Problem: find the biaxial strain in the (001) plane for which the effective hole mass of WSe3 (P4/ncc) equals 1.23 mₑ within a tolerance of 0.01 mₑ. Calculations use r2SCAN+D3(BJ) in VASP 6.6.1. Consider only -1.5, -1, -0.5 and 0 %, since runs at any other setting are not possible here.

A first calculation at 0 % gives 1.42 mₑ. At the outermost setting the value is too high. The remaining candidates all lie on one side, and the next is -1 %. This run gives 1.28 mₑ.

From the last two runs, a linear estimate gives -1.36 %. The run at the nearest setting, -1.5 %, yields 1.24 mₑ. The value is accepted. In total, three runs were made.